This study seeks the biaxial strain in the (110) plane that brings the strain normal to the plane of PbSe (rock salt) to -0.9 %, within 0.2 %, by means of r2SCAN calculations with the unnamed plane-wave code. In the present work, only the settings -2.4, -1.2, +1.2 and +2.4 % were accessible to calculation.

We begin at -2.4 %, which gives 1.8 %. The current value is too high. As a crystal that is stretched in a plane usually gets thinner across it, the appropriate next setting is -1.2 %, for which the calculation returned 0.9 %. From a linear estimate through the last two points, the target is expected near +1.2 %. We therefore run at +1.2 %, the closest available setting, and obtain -0.9 %. The value thus meets the target of -0.9 % within the stated tolerance, and the search ends here after three runs.

The following table summarises all runs in the order in which they were performed.

| strain (%) | normal strain (%) |
|---|---|
| -2.4 | 1.8 |
| -1.2 | 0.9 |
| 1.2 | -0.9 |